Here 10 point defects in crystals that contain tungsten are checked one at a time for a change in volume per atom of −0.4 %, to within 0.1 %, using PBE+D3(BJ) in GPAW.

For reference, the table below gives the distance to the site's neighbours of the candidates, taken from earlier calculations.

```json
[
  {"candidate": "W4Te5Se3", "crystal structure": "Pm", "defect": "20% Sb", "mean distance to neighbours (Å)": 2.775},
  {"candidate": "Ta2W2TeSe7", "crystal structure": "P3m1", "defect": "I-doped, cell of 36 atoms", "mean distance to neighbours (Å)": 2.779},
  {"candidate": "HfWS4", "crystal structure": "P-6m2", "defect": "6.25% P", "mean distance to neighbours (Å)": 2.568},
  {"candidate": "TaWSe2S2", "crystal structure": "P3m1", "defect": "25% P", "mean distance to neighbours (Å)": 2.447},
  {"candidate": "W2Mo2Se3S5", "crystal structure": "P3m1", "defect": "11.1% I", "mean distance to neighbours (Å)": 2.779},
  {"candidate": "W2TeSe3", "crystal structure": "P3m1", "defect": "Ta-doped, cell of 24 atoms", "mean distance to neighbours (Å)": 2.572},
  {"candidate": "WMoSe3S", "crystal structure": "P3m1", "defect": "P-doped, cell of 24 atoms", "mean distance to neighbours (Å)": 2.429},
  {"candidate": "TaW3Te2S6", "crystal structure": "P3m1", "defect": "I-doped, cell of 36 atoms", "mean distance to neighbours (Å)": 3.112},
  {"candidate": "W3MoSe8", "crystal structure": "Pmm2", "defect": "Br-doped, cell of 24 atoms", "mean distance to neighbours (Å)": 2.622},
  {"candidate": "WMo3SeS7", "crystal structure": "P3m1", "defect": "16.7% Re", "mean distance to neighbours (Å)": 2.388}
]
```

The choice is guided by earlier results for point defects in crystals that contain tungsten. There, crystals with a larger distance to the site's neighbours mostly had a larger change in volume per atom.

First up is I-doped Ta2W2TeSe7, with a change in volume per atom of 0.3 %. The result is too high. We move to Br-doped W3MoSe8, whose distance to the site's neighbours is smaller at 2.622 Å, and get −0.3 %. Found it after two runs. The search ends.